### Searching crystals that contain tin for a target bulk modulus

The question here is which of 10 crystals that contain tin has a bulk modulus of 164.00 GPa, to within 7.00 GPa. We calculate the bulk modulus for one candidate at a time with PBEsol in CP2K 2026.2.

Earlier calculations give the following volumes per atom for the candidates.

| candidate | volume per atom (Å³) |
|---|---|
| AuPd2Sn (P4/mmm) | 16.89 |
| GeSnS2 (P4/mmm) | 22.14 |
| Si2GeSnO8 (Immm) | 9.53 |
| Si2GeSnO8 (Pmmm) | 9.55 |
| SiGeSn2O8 (Immm) | 10.68 |
| Ca6SiSnN2 (Fm-3m) | 22.45 |
| Zn2GeSnO6 (R3) | 10.91 |
| AgSn2 (fluorite) | 25.95 |
| Li2HgSn (F-43m) | 19.84 |
| RhSn2 (fluorite) | 22.35 |

For crystals that contain tin, previous results suggest that the bulk modulus is usually lower when the volume per atom is larger. This steers the search.

1. The search begins with SiGeSn2O8, giving 199.54 GPa.
2. Since the value is too high, a crystal with a larger volume per atom comes next. That is Zn2GeSnO6, at 10.91 Å³, and it yields 157.72 GPa.

That makes this the crystal we were after, and the search is complete.